I want the pressure at which YNbTe2Se2 (P-6m2) has a change in volume per atom of −8.01 %, to within 0.40 %. The runs are rev-vdW-DF2 calculations in VASP. The settings available to me are 2, 4, 6 and 8 GPa, and no others.

The first setting I try is 8 GPa. Result: −13.08 %. Result of the first run too low, and that run used the extreme setting at its end of the range. So I can only move one way. 4 GPa gives −7.87 %. The result matches the target of −8.01 % closely enough, so I end the search.